We sought, among 14 crystals of space group F-43m that contain nitrogen, one with a lattice parameter a of 7.85 Å, within 0.05 Å. The lattice parameter a was calculated for one candidate at a time, using PET-OMAD-S in UPET. Each candidate's mean atomic mass, known in advance, appears in the table below.

```
candidate	mean atomic mass (u)
GeSn5N8	55.6
HfSn5N8	63.1
Si5GeN8	23.2
ZrSn5N8	56.9
ZnSnN2	53.0
Hf5GeN8	76.9
ZrSi5N8	24.6
TiSn5N8	53.8
Hf5SiN8	73.8
Zr5SiN8	42.6
TiSi5N8	21.5
Si5CN8	18.9
Si5PbN8	32.8
HfSi5N8	30.8
```

The choice of the next candidate was based on earlier results for crystals of space group F-43m that contain nitrogen, in which a higher mean atomic mass mostly accompanies a larger lattice parameter a.

We began with Hf5GeN8, whose lattice parameter a comes out as 8.88 Å.

Being too high, the value calls for a lower mean atomic mass. For Zr5SiN8, with 42.6 u, the result is 8.88 Å.

With the value above the target, we turned to Si5CN8, whose mean atomic mass is lower at 18.9 u, giving 7.57 Å.

Following the linear estimate of about 24.0 u for the mean atomic mass, the next candidate was ZrSi5N8 (24.6 u), which yields 8.03 Å.

From the last two results, a straight line meets the target at a mean atomic mass of roughly 22.4 u. Among those left, Si5GeN8 is nearest with 23.2 u, and its result is 7.82 Å.

With this result within the tolerance, the crystal meets the target of 7.85 Å, and no further candidates were examined.